Setting biaxial strain in the (100) plane so that Sc5InN6 (Cmmm) has the wanted volume per atom

We look for the biaxial strain in the (100) plane that brings the volume per atom of Sc5InN6 (Cmmm) to 11.95 Å³, within 0.02 Å³, calculating each setting with PBE in VASP. Only the settings -1, 0, +1 and +2 % are available, so the search is limited to these values.

We start at 0 % and get 11.80 Å³. The current value is too low. From physics, stretching a crystal usually gives it more volume. That points us to +1 %, and the run gives 11.96 Å³. This meets the target of 11.95 Å³ within the tolerance. The search is complete. The runs, interpolated, would give exactly 11.95 Å³ at about +0.94 %.